I want the pressure at which Ni3Cu3Sn2 (R3m) has a volume per atom of 12.7 Å³, to within 0.1 Å³. To find it, I run PBEsol calculations in the unnamed plane-wave code. I can only carry out calculations at 0, 5, 10 and 20 GPa and at no other setting.

Starting at 0 GPa, I get 13.1 Å³. The result is too high. I know that pressure lowers the volume per atom, so the next setting is 5 GPa. It gives 12.7 Å³. The result lies within the tolerance, and I end the search.